## Finding the biaxial strain in the (100) plane that gives GeSe (Pnma) a chosen density

The aim is to find the biaxial strain in the (100) plane that brings the density of GeSe (Pnma) to 5.627 g/cm³, to within 0.010 g/cm³. Calculations use rev-vdW-DF2 in VASP. Any run has to use one of -3, -2, -1 and 0 %.

At 0 %, the first result is 5.336 g/cm³. Next comes −1 %, chosen because stretching a crystal usually lowers its density and the value so far is too low. This run gives 5.427 g/cm³. The linear estimate from the last two runs is about −3.2 %. At −3 %, the nearest setting available, the result is 5.626 g/cm³. This lies within the tolerance of the target, so the search ends after three runs.